Calculations with r2SCAN+rVV10+SOC in the unnamed plane-wave code are performed on one candidate at a time to find which of 11 crystals of three elements has a volume per atom of 22.78 Å³, within 0.80 Å³.

The table below lists the known mean atomic mass of each candidate.

```
candidate,structure,mean atomic mass (u)
GaInSb2,P-4m2,107
Hg3PbSe4,P-43m,141
LaIn2N3,P-3m1,68
Si2Sn3C3,P3m1,56
ZnSnS2,P-6m2,62
Al3Co2Ru,P4/mmm,50
Al3Ni2Ru,P4/mmm,50
Ti6BC3,Amm2,33
Ti4CN3,I4/mmm,31
AgPd2Sn,P-6m2,110
Ni5AuSn6,R-3,100
```

Earlier results indicate that, within crystals of three elements, the volume per atom mostly rises with the mean atomic mass: those with a higher mean atomic mass have a larger volume per atom. The search was directed on this basis.

1. Calculation of Ti6BC3 as the first candidate yields 10.83 Å³.
2. The result lies below the target. Accordingly, Ni5AuSn6, whose mean atomic mass of 100 u is higher, is calculated next and gives 17.63 Å³.
3. This result is too low, so a crystal with a higher mean atomic mass is taken next: Hg3PbSe4, with a mean atomic mass of 141 u. It gives 31.10 Å³.
4. A straight line through the last two results places the target at a mean atomic mass of about 116 u. Of the remaining candidates, AgPd2Sn comes nearest (110 u) and gives 19.16 Å³.

No further crystal was identified. From the results obtained so far and the rule used to guide the search, the desired crystal is expected to have a mean atomic mass between 110 u and 141 u, yet none of the remaining candidates falls in this interval. The closest value was found for AgPd2Sn, at 19.16 Å³.